On the strain along [001] under uniaxial stress required for a given band gap in Al2SiO5 (P-1)

The aim is to find the strain along [001] under uniaxial stress at which Al2SiO5 (P-1) has a band gap of 5.333 eV, to within 0.020 eV. Calculations were carried out with PBE in GPAW 26.7.0. Runs can be carried out at 0, +1, +2 and +3 % and at no other settings.

The value obtained at +2 %, the starting point, is 5.302 eV.

The value is too low. To establish which way to move, a further run is made at 0 %, with the result 5.446 eV.

The results at 0 % and +2 % lie on either side of the target. A calculation at the intermediate setting +1 % yields 5.379 eV.

Between the adjacent settings +1 % and +2 %, the results bracket the target of 5.333 eV, yet both lie outside the tolerance. The best available choice is therefore +2 %, which gives 5.302 eV. By linear interpolation, the target corresponds to about +1.6 %.